Of 13 crystals of space group P2/c that contain oxygen, one is sought whose band gap comes to 3.52 eV, within 0.10 eV. Each candidate is calculated in turn with PBE in CP2K 2026.2.

The formation energy of each candidate is known from earlier calculations and is listed below.

| candidate | formation energy (eV/atom) |
|---|---|
| TaInO4 | -2.39 |
| NbInO4 | -2.20 |
| TiWO4 | -2.42 |
| ZnSnO3 | -1.25 |
| TaAuO4 | -1.53 |
| WGeO4 | -1.82 |
| NbGeO4 | -1.98 |
| LaTaO4 | -3.27 |
| HfGeO4 | -2.52 |
| VInO4 | -1.93 |
| GeSnO4 | -1.49 |
| ScNbO4 | -3.06 |
| NbSnO4 | -2.00 |

Among crystals of space group P2/c that contain oxygen, a higher formation energy has mostly gone with a smaller band gap in earlier results, and the search uses this as a guide. Starting with NbInO4, the result is 3.08 eV. Since the value lies below the target, TaInO4 is chosen next for its lower formation energy of -2.39 eV/atom. It yields 3.48 eV. Its result meets the target of 3.52 eV within the tolerance, and the search among the crystals ends.